**Search for a target volume per atom among crystals that contain gallium**

We looked for a volume per atom of 11.2 Å³, within 0.6 Å³, among 11 crystals that contain gallium. One candidate at a time was calculated with WC in GPAW 26.7.0. The following table lists the mean atomic mass, which is known for every candidate.

```
candidate   structure  mean atomic mass (u)
GaInAs2         P-4m2                    84
BaGaGeH          P3m1                    70
Ga4Sb3As        P-43m                    90
LiGaSeS    I2_12_12_1                    47
AlGaBi2         P-4m2                   129
GaBO3            R-3c                    26
Ga3As2P         I-4m2                    65
AlGaBAs3         P3m1                    55
LiGa2Rh       Heusler                    62
GaAlAs2        P4/mmm                    62
Al2GaInN4       P-42m                    37
```

For crystals that contain gallium, earlier results indicate that the volume per atom is mostly larger where the mean atomic mass is higher. The choice of candidates follows this trend. We started with Ga4Sb3As, which gave 27.2 Å³. To lower the result, the next candidate needed a lower mean atomic mass. GaBO3, with 26 u, gave 8.7 Å³. A linear estimate from the last two results places the target near a mean atomic mass of 35 u. The closest remaining candidate is Al2GaInN4 (37 u), which gave 12.0 Å³. The search ended without a match. Given the results so far and the rule that guided the search, the wanted crystal should have a mean atomic mass between 26 u and 37 u. None of the untried candidates falls within this interval. The closest result was that of Al2GaInN4, at 12.0 Å³.